Target: a maximum zone-centre phonon frequency without LO shift of 259 cm⁻¹, within 5 cm⁻¹. The candidates are 15 crystals of the CsCl type. Their maximum zone-centre phonon frequency without LO shift is calculated one by one with EAM in LAMMPS 22 Jul 2025.

Each candidate's mean atomic mass is given in the following table.

```
candidate,mean atomic mass (u)
CoAg,83
TiW,116
TaPd,144
NiPd,83
MgAu,111
CoMo,77
AlNi,43
AlCu,45
FeCo,57
CoCu,61
TiMo,72
AlPt,111
TiNi,53
NiMo,77
AuW,190
```

Among crystals of the CsCl type, a higher mean atomic mass mostly goes with a lower maximum zone-centre phonon frequency without LO shift. Earlier results show this. The choice of candidate follows from it. The first candidate is AlPt. Its maximum zone-centre phonon frequency without LO shift comes out at 199 cm⁻¹. The result is below the target. So a crystal with a lower mean atomic mass comes next: CoCu, at 61 u. It yields 260 cm⁻¹. The match is found. The search ends here, after two runs.